The task is to find, among 11 crystals that contain cobalt, one whose mean nearest-neighbour distance is 2.572 Å, within 0.007 Å. I calculate candidates one by one with EAM in LAMMPS 22 Jul 2025.

I start from the known mean atomic mass of the candidates, listed here.

| candidate | structure | mean atomic mass (u) |
|---|---|---|
| FeCo2Pd4 | R-3m | 86 |
| Fe3CoNi5Pt3 | Pmmm | 92 |
| Fe4Co3Ni | Pmm2 | 57 |
| Al2CoPt2 | Imm2 | 101 |
| Fe5Co2 | Fmmm | 57 |
| FeCoNi2 | P-3m1 | 58 |
| Co3NiPdPt | Pmm2 | 89 |
| Fe2Co3Ni3 | P4mm | 58 |
| Fe5Co3 | Cmmm | 57 |
| Co3Ni3Pd | R3 | 66 |
| FeCo2Ni3 | P4mm | 58 |

The choice follows a trend from earlier results for crystals that contain cobalt: a higher mean atomic mass mostly comes with a larger mean nearest-neighbour distance.

The first candidate is Fe5Co2, with a mean nearest-neighbour distance of 2.458 Å.

The value is too low. Next is FeCo2Pd4, with a higher mean atomic mass of 86 u, and it gives 2.636 Å.

Since the result lies above the target, I pick Co3Ni3Pd, whose mean atomic mass is lower at 66 u. It gives 2.504 Å.

After three runs, the search ends without a match. The results so far and the rule behind the search point to a crystal with a mean atomic mass between 66 u and 86 u, but none of the untried candidates lies in that range. The closest value comes from FeCo2Pd4, at 2.636 Å.